**Exercise: screening crystals of space group I-42m by bulk modulus**

Which of 11 crystals of space group I-42m has a bulk modulus of 45.2 GPa, within 0.9 GPa? The bulk modulus is calculated with MACE-MPA-0 in MACE 0.3.16, one candidate at a time. Earlier calculations give the mean nearest-neighbour distance of each candidate, listed in the table below.

```
candidate,mean nearest-neighbour distance (Å)
MnCu2PbS4,2.323
ZnAu2SnTe4,2.740
Mg2AlCuTe4,2.687
Mg2InCuS4,2.400
Mg2AlAgS4,2.360
ZnBeSi2As4,2.317
Zn4TeSe2S,2.443
Mg4TeSe2S,2.559
Cu3BiTe4,2.636
Cu3PTe4,2.568
GaTlCu2S4,2.359
```

We can be guided by a trend seen before in crystals of space group I-42m: those with a larger mean nearest-neighbour distance mostly have a lower bulk modulus.

Our first choice is GaTlCu2S4, which gives 61.5 GPa. Too high. We therefore choose Cu3PTe4, whose mean nearest-neighbour distance is larger (2.568 Å), and find 48.2 GPa. Drawing a straight line through the last two points, we expect the target near a mean nearest-neighbour distance of 2.615 Å. The closest remaining candidate is Cu3BiTe4, at 2.636 Å, which yields 40.0 GPa. The last step is to compare the remaining candidates with the range the search now calls for. By the search rule and the results so far, a mean nearest-neighbour distance between 2.568 Å and 2.636 Å is needed to reach 45.2 GPa. None of the untried candidates has one. With three runs made in total, the search ends, and the closest result belongs to Cu3PTe4, with 48.2 GPa.